## Finding the strain along [110] under uniaxial stress that gives ScIrSi3 (I4mm) the right volume per atom

To settle which strain along [110] under uniaxial stress yields a volume per atom of 16.270 Å³ for ScIrSi3 (I4mm), within 0.020 Å³, a series of PBEsol calculations was run in VASP. Because runs can only be performed at 0, +1.5, +3 and +4.5 %, the question comes down to choosing among these settings.

The search begins at 0 %, where the result is 16.081 Å³. It is known that stretching a crystal usually gives it more volume. Since the value found so far is too low, the search shifts accordingly to +1.5 %, where the result is 16.154 Å³. Fitting a straight line to the last two points puts the target near +3.9 %. At +4.5 %, the nearest setting available, the result is 16.308 Å³. The runs at +1.5 % and +4.5 % fall on either side of the target, so the next one goes to +3 %, between them, giving 16.230 Å³. No available setting delivers the target of 16.270 Å³ within the tolerance. It lies between the results of the neighbouring settings +3 % and +4.5 %, of which +4.5 % is closer at 16.308 Å³. Drawing a straight line between those two results suggests the target would be met at around +3.8 %.